# Share of Cr replaced by Nb needed for a given lattice parameter a in Cr3Ga (Pm-3n)

Goal: find the share of Cr replaced by Nb at which the lattice parameter a of Cr3Ga (Pm-3n) reaches 4.591 Å, within 0.030 Å. Calculations with PET-OMat-S in UPET 0.3.1. The available settings are 0, 33.3, 50, 83.3 and 100 %, and no others can be run.

At 83.3 % the result is 5.110 Å. Too high, and the direction is not yet known. Second run at 50 %: 4.919 Å. Continuing past the last setting, 33.3 % gives 4.826 Å. The last step helped but fell short. Going on to 0 % gives 4.590 Å. The target is met within tolerance after four runs. No further runs. For exactly 4.591 Å, interpolation gives about 0.1 %.